At which biaxial strain in its plane does the film height of GeSb2Te2Se2 (single layer) reach 10.68 Å, within 0.01 Å? Calculations with PBEsol in GPAW answer this. We can run the calculation at -1.5, -0.75, 0, +0.75 and +1.5 % only.

At 0 %, the first run gives 10.61 Å. Too low, and one run gives no direction. A second run follows at -0.75 %. It gives 10.68 Å. The result is close enough to 10.68 Å. The search ends after two runs.